Finding the thickness of a film with (11-20) faces at which TiSiC2 (R3m) reaches a chosen surface energy

Calculations with PBEsol in GPAW 26.7.0 are used to find out which thickness of a film with (11-20) faces brings the surface energy of TiSiC2 (R3m) to 2.264 J/m², to within 0.010 J/m². Only a fixed set of settings is available for the runs, namely 4.8, 6.3, 7.9 and 9.5 Å.

The first run, at 6.3 Å, gives 2.120 J/m². Because the result is too low and the direction is not yet known, a second run is made at 9.5 Å. This gives 2.077 J/m².

The result is further from the target than before. The next run is therefore at 4.8 Å, on the other side, and gives 2.269 J/m². This meets the target: at 4.8 Å, the value is 2.269 J/m², after three runs in total.